A value of the biaxial strain in the (001) plane is sought for which NbC (rock salt) has a mean nearest-neighbour distance of 2.2508 Å, within 0.0030 Å. The mean nearest-neighbour distance is calculated with PET-OMat-S using UPET. Only the settings -2.4, -1.6, -0.8 and 0 % can be used for runs.

The initial run is carried out at -1.6 % and gives 2.2163 Å. A value that is too low has been obtained up to this point. Given that stretching a crystal usually moves its atoms apart, the next run is made at -0.8 %. The result is 2.2343 Å. A linear estimate from the last two results places the target near -0.07 %. The closest setting available is 0 %, which yields 2.2523 Å. The tolerance is met, and no further runs are needed. In all, three runs were made.